The task is to find the biaxial strain in the (0001) plane at which the density of BaHfSi3O9 (P-6c2) reaches 4.51 g/cm³, within 0.01 g/cm³. We answer this with PET-MAD-S 1.6 calculations in UPET 0.3.1. You can pick from -0.8, 0, +0.8 and +1.6 %, and no other settings are possible for the runs.

At 0 %, our first calculation gives 4.55 g/cm³. The result so far is too high. Since stretching a crystal usually lowers its density, the next run uses +0.8 %, which gives 4.51 g/cm³. This is within the tolerance of the target, so the search stops here.